### Search among crystals that contain rhenium for a specified value of the shear modulus

Calculations with PET-MAD-S 1.6 in UPET are used to find, among 10 crystals that contain rhenium, a crystal whose shear modulus equals 84 GPa to within 3 GPa. Only one candidate is calculated at a time. The following table lists the volume per atom of the candidates as determined in earlier calculations.

```
candidate,structure,volume per atom (Å³)
Re2N3F3,C2,12.7
Re2MoO9,P-3m1,13.3
TaNbRe2,P2/m,16.1
ReTeS,F-43m,21.3
ReMoO6,Cmmm,14.6
ReWS6,P4/mmm,25.0
RbReN2F2,C2/c,17.4
YRe2GeC,Cmcm,15.9
ZrHfRe4,P6_3mc,17.2
MgReN2,P6_3/mmc,9.5
```

The choice of the next candidate was guided by earlier results for crystals that contain rhenium, according to which the shear modulus mostly falls as the volume per atom rises.

A first calculation is performed for Re2MoO9 and yields a shear modulus of 118 GPa.

This result is too high, so a crystal with a larger volume per atom is taken next: ZrHfRe4, with a volume per atom of 17.2 Å³. It gives 41 GPa.

A linear estimate from the two most recent results points to a volume per atom of about 15.0 Å³. The nearest remaining candidate is ReMoO6 (Cmmm), with 14.6 Å³, for which 108 GPa is obtained.

A straight line through the last two results places the target at a volume per atom of about 15.5 Å³. Of the remaining candidates, YRe2GeC (15.9 Å³) comes closest and gives 68 GPa.

The search for a crystal with 84 GPa was ended after four runs. The results indicate that such a crystal should have a volume per atom between 14.6 Å³ and 15.9 Å³, yet the untried candidates all lie outside this range. The closest result is that of YRe2GeC, 68 GPa.